The aim is to find the pressure at which the lattice thermal conductivity at 300 K of FeSi (P2_13) comes to 16.40 W/(m K), within 0.10 W/(m K), using PET-OMAD-S calculations in UPET 0.3.1. Calculations can be carried out only at the following settings: 0, 1.5, 3, 4.5 and 6 GPa.

The search starts at 1.5 GPa, which gives 16.14 W/(m K).

Since the value is too low and a single run gives no direction, a second run follows at 0 GPa, giving 15.44 W/(m K).

The last step went the wrong way, so the next run is at 3 GPa, on the other side. It gives 16.86 W/(m K).

Since 1.5 GPa and 3 GPa are adjacent settings whose results enclose the target of 16.40 W/(m K), no further setting can be tried, and neither result is within the tolerance. The closest value is 16.14 W/(m K), from 1.5 GPa. By linear interpolation, the target would be reached at about 2.0 GPa.